## Finding the share of La replaced by Y that gives La2O3 (P-3m1) the wanted lattice parameter c

Using PBEsol in CP2K, we search for the share of La replaced by Y that gives La2O3 (P-3m1) a lattice parameter c of 5.787 Å, within 0.020 Å. The settings available for the runs were 0, 25, 50, 75 and 100 %, and no others.

We start at 75 %, which gives 5.867 Å. Since the value is too high and one run leaves the direction open, we add a run at 100 %, giving 5.794 Å. Since the result now agrees with the target within the tolerance, no further runs are needed.